**Finding a target substitution energy among platinum-doped crystals**

This section looks for a substitution energy of 1.18 eV, within 0.10 eV, among 15 platinum-doped crystals. We compute the substitution energy of each candidate separately, with PET-MAD-S 1.6 in UPET 0.3.1.

Earlier calculations give the distance to the site's neighbours of each candidate. The table lists these values.

```
candidate  crystal structure                                                                defect  mean distance to neighbours (Å)
Ir3W                P6_3/mmc                                            Pt-doped, cell of 24 atoms                            2.754
Hf2CuSb3               P-4m2                                            Pt-doped, cell of 24 atoms                            2.862
AuPd                    R-3m  Pt-doped, +0.8% biaxial strain in the (0001) plane, cell of 32 atoms                            2.835
MoP2                  Cmc2_1                                            Pt-doped, cell of 36 atoms                            2.574
IrO2                  rutile                                            Pt-doped, cell of 24 atoms                            2.003
Ir3Mo               P6_3/mmc                                            Pt-doped, cell of 24 atoms                            2.750
TaAlRu2               P4/mmm                                            Pt-doped, cell of 32 atoms                            2.873
LaInCu2              Heusler                                            Pt-doped, cell of 32 atoms                            2.981
AlGaAu                  R-3m                                            Pt-doped, cell of 24 atoms                            2.560
GaSb             zinc blende                                            Pt-doped, cell of 32 atoms                            2.564
Cu3Pd             Cu3Au type                                            Pt-doped, cell of 32 atoms                            2.597
Ta2Si                 I4/mcm                                            Pt-doped, cell of 24 atoms                            2.664
TiAu                  P4/nmm                                            Pt-doped, cell of 32 atoms                            2.981
PdSb               NiAs type                                            Pt-doped, cell of 32 atoms                            2.782
LaIn5Ir               P4/mmm                                            Pt-doped, cell of 28 atoms                            2.803
```

For platinum-doped crystals, a larger distance to the site's neighbours mostly goes with a lower substitution energy. The search uses this trend to pick candidates. First comes Pt-doped GaSb. Its result is 0.71 eV. This is too low. So a crystal with a smaller distance to the site's neighbours is next: Pt-doped AlGaAu, with a distance to the site's neighbours of 2.560 Å. It gives -1.45 eV. This result goes the wrong way. By the rule of thumb, Pt-doped AlGaAu should have come closer. Clearly the distance to the site's neighbours is not the only factor. The search continues. Since the result is too low, Pt-doped IrO2 comes next. Its distance to the site's neighbours of 2.003 Å is smaller. The calculation gives 1.17 eV. This is the crystal that was looked for. The search took three runs.